### Searching crystals of four elements for a wanted band gap

To find which of 15 crystals of four elements comes within 0.10 eV of a band gap of 3.00 eV, I ran r2SCAN in the unnamed plane-wave code for one candidate at a time.

The mean nearest-neighbour distance for each candidate, from earlier calculations:

```json
[
  {"candidate": "YAlInN3", "structure": "Cm", "mean nearest-neighbour distance (Å)": 2.015},
  {"candidate": "La4SnPb3O4", "structure": "I4mm", "mean nearest-neighbour distance (Å)": 2.654},
  {"candidate": "ZrSi4GeN8", "structure": "Pm", "mean nearest-neighbour distance (Å)": 1.759},
  {"candidate": "Be3HgTe2S2", "structure": "R3m", "mean nearest-neighbour distance (Å)": 2.318},
  {"candidate": "CdGeAsP", "structure": "R3m", "mean nearest-neighbour distance (Å)": 2.447},
  {"candidate": "Zn3Cd2Te3Se2", "structure": "Cm", "mean nearest-neighbour distance (Å)": 2.561},
  {"candidate": "AlGaInSb3", "structure": "Cm", "mean nearest-neighbour distance (Å)": 2.688},
  {"candidate": "HfMo2SiC4", "structure": "P3m1", "mean nearest-neighbour distance (Å)": 2.006},
  {"candidate": "Cs2ScInBr6", "structure": "Fm-3m", "mean nearest-neighbour distance (Å)": 2.986},
  {"candidate": "Ba3Hf2PbO9", "structure": "P4/mmm", "mean nearest-neighbour distance (Å)": 2.267},
  {"candidate": "LiVMnO4", "structure": "Cmcm", "mean nearest-neighbour distance (Å)": 1.803},
  {"candidate": "TiTaVAl5", "structure": "P4/mmm", "mean nearest-neighbour distance (Å)": 2.735},
  {"candidate": "NaSc2AgTe4", "structure": "P4/mmm", "mean nearest-neighbour distance (Å)": 2.956},
  {"candidate": "Na2HgSI", "structure": "P4/mmm", "mean nearest-neighbour distance (Å)": 2.867},
  {"candidate": "ZrTiZn2O6", "structure": "C2/m", "mean nearest-neighbour distance (Å)": 1.938}
]
```

Earlier results for crystals of four elements point to a rule that holds for most of them: a larger mean nearest-neighbour distance goes with a smaller band gap. The candidates were picked on that basis.

I started with ZrTiZn2O6. Its band gap comes out as 2.65 eV. Since the value is too low, the next choice is LiVMnO4, whose mean nearest-neighbour distance is smaller at 1.803 Å. The result is 1.33 eV. Contrary to expectation from mean nearest-neighbour distance, the result for LiVMnO4 lies further from the target. The search continues with another candidate. Since the value is too low, the next choice is ZrSi4GeN8, whose mean nearest-neighbour distance is smaller at 1.759 Å. The result is 3.00 eV. This is the crystal I was looking for, so the search ends here.